# Matching a required mean nearest-neighbour distance within a set of crystals that contain nitrogen

The task is to pick out, from 11 crystals that contain nitrogen, a crystal whose mean nearest-neighbour distance is 2.6651 Å within 0.0300 Å. Candidates are run one after another with PBE in Quantum ESPRESSO 7.5.

Each candidate's mean atomic mass, known beforehand, is listed below.

```
candidate          mean atomic mass (u)
Ti2NbCN2 (P3m1)                   38.11
Al2PN (P3m1)                      24.74
NaGe2N3 (Cmc2_1)                  35.05
ScBe2N2Cl (P-6m2)                 21.07
Zr4Mo2CN (P-3m1)                  72.85
Hf5TiN6 (P-3m1)                   85.36
Ti2CrN3 (Immm)                    31.63
La3InN (Pm-3m)                   109.11
In2TeN (R-3m)                     92.81
Zr3Hf3TiN7 (I4mm)                 68.22
ZrNb4C2N3 (R-3m)                  52.89
```

Guide for the search: among crystals that contain nitrogen, the mean atomic mass and the mean nearest-neighbour distance have mostly risen together in earlier results, a higher mean atomic mass going with a larger mean nearest-neighbour distance.

The first crystal calculated is Ti2NbCN2, giving 2.1428 Å. Result below target. Next candidate In2TeN, whose mean atomic mass of 92.81 u is higher. It gives 2.6493 Å. This crystal meets the target of 2.6651 Å. Search ended after two runs.